The task was to identify, among 10 films that contain cadmium, a crystal with an ionisation energy of 4.030 eV ± 0.090 eV. I calculated candidates one by one using PBEsol in Quantum ESPRESSO. The band gap of each candidate is known from earlier calculations and is listed below.

```
candidate          crystal structure                     film  band gap (eV)
MgCd3Te2S2(11-20)                R3m                    8.7 Å           1.53
NaLaCd4P4(100)                  P2/m                   21.0 Å           0.85
Na2CdSnS4(001)                 I-42m                   13.1 Å           0.72
SrCd2Sb2(11-20)                P-3m1                    7.1 Å           0.36
MgCd3Se2S2(010)                   Cm                    8.4 Å           1.81
CsCdBr3(10-10)              P6_3/mmc                   19.8 Å           2.93
CaCdF4(100)                     C2/m                   12.5 Å           4.33
ZnCd2SeS2(100)                 I-4m2                    6.1 Å           1.52
SrCd2As2(10-11)                P-3m1                   10.2 Å           0.55
CdSe(10-10)                        –  15 Å, Se at the surface           0.98
```

I guide the choice by a trend seen in earlier results for films that contain cadmium: those with a larger band gap mostly have a higher ionisation energy.

I started with CaCdF4(100) and obtained 8.053 eV. Since the value exceeds the target, I took SrCd2Sb2(11-20), whose band gap is smaller at 0.36 eV. The result was 3.998 eV. That matches the target of 4.030 eV within the tolerance, so this is the crystal I was after.